In this example we had 8 crystals of the WC type and wanted to find one with a density of states near the Fermi level of 0.203 states/eV per atom, within 0.030 states/eV per atom. We calculated the density of states near the Fermi level with PW91 in VASP, one candidate at a time.

The following table shows the mean nearest-neighbour distance for each candidate, taken from earlier calculations.

```json
[
  {"candidate": "NbN", "mean nearest-neighbour distance (Å)": 2.25},
  {"candidate": "RuMo", "mean nearest-neighbour distance (Å)": 2.74},
  {"candidate": "PtMo", "mean nearest-neighbour distance (Å)": 2.79},
  {"candidate": "InN", "mean nearest-neighbour distance (Å)": 2.39},
  {"candidate": "CoPd", "mean nearest-neighbour distance (Å)": 2.64},
  {"candidate": "IrMo", "mean nearest-neighbour distance (Å)": 2.76},
  {"candidate": "WP", "mean nearest-neighbour distance (Å)": 2.47},
  {"candidate": "AgMo", "mean nearest-neighbour distance (Å)": 2.77}
]
```

From earlier results we knew that, for crystals of the WC type, the density of states near the Fermi level mostly rose with the mean nearest-neighbour distance. So when we needed a higher density of states near the Fermi level, we looked at candidates with a larger mean nearest-neighbour distance.

1. The first candidate was IrMo, and its density of states near the Fermi level came out as 0.807 states/eV per atom.
2. The result was above the target. We therefore picked InN, with a smaller mean nearest-neighbour distance of 2.39 Å, and got 0.183 states/eV per atom.

The value lay within the tolerance, so this crystal was the one, and the search was complete after two runs.